Locating a wanted bulk modulus among crystals that contain magnesium

The search covers 13 crystals that contain magnesium and seeks a bulk modulus of 26.74 GPa, within 5.00 GPa, using LDA in VASP 6.6.1 for one candidate after another.

Each candidate already has a calculated formation energy from earlier work, listed here:

```json
[
  {"candidate": "Mg8SiGe3 (Pm-3m)", "formation energy (eV/atom)": -0.279},
  {"candidate": "Mg8Si3Ge (Pm-3m)", "formation energy (eV/atom)": -0.211},
  {"candidate": "MgCdGe (half-Heusler)", "formation energy (eV/atom)": -0.126},
  {"candidate": "MgZnSn2O6 (R3)", "formation energy (eV/atom)": -2.182},
  {"candidate": "Mg2SiGeO6 (R3)", "formation energy (eV/atom)": -2.871},
  {"candidate": "Li2Mg (cubic Laves)", "formation energy (eV/atom)": -0.013},
  {"candidate": "Mg2CdHg2S5 (I-4m2)", "formation energy (eV/atom)": -0.835},
  {"candidate": "MgHgS2 (R3m)", "formation energy (eV/atom)": -0.875},
  {"candidate": "MgZrAlIr (F-43m)", "formation energy (eV/atom)": -0.683},
  {"candidate": "MgSiO3 (C2/m)", "formation energy (eV/atom)": -3.183},
  {"candidate": "MgHgSe2 (P3m1)", "formation energy (eV/atom)": -0.702},
  {"candidate": "Mg2Pb (antifluorite)", "formation energy (eV/atom)": -0.088},
  {"candidate": "Mg3TeS2 (P3m1)", "formation energy (eV/atom)": -1.235}
]
```

The search relies on a trend from earlier results for crystals that contain magnesium: where the formation energy is higher, the bulk modulus is mostly lower.

The first candidate is MgHgSe2. Its bulk modulus is 53.16 GPa. The value is too high, so Mg8Si3Ge, with a higher formation energy of -0.211 eV/atom, comes next and gives 58.67 GPa. The step to Mg8Si3Ge goes the wrong way despite the rule of thumb. The formation energy guides the search only roughly. Since the value lies above the target, the search picks Li2Mg, whose formation energy of -0.013 eV/atom is higher. It gives 24.47 GPa. With this match, the search concludes after three runs.